Target: a minimum direct gap of 2.45 eV (tolerance 0.04 eV) for ZnTe (zinc blende), to be reached by adjusting the thickness of a film with (110) faces. Method HSE06, code VASP 6.6.1. The structures used here come from an earlier relaxation with PBE. The available settings are 4.4, 6.5, 8.7 and 10.9 Å, and runs at any other setting are not possible.

The first run, at 6.5 Å, gives 2.62 eV.

Too high. To find the direction, a second run follows at 4.4 Å, giving 3.19 eV.

The last step went in the wrong direction, so the next run is at 8.7 Å, on the other side. It gives 2.60 eV.

The change was in the right direction but too small. A run further on, at 10.9 Å, yields 2.47 eV.

This is within the tolerance, and the search ends after four runs.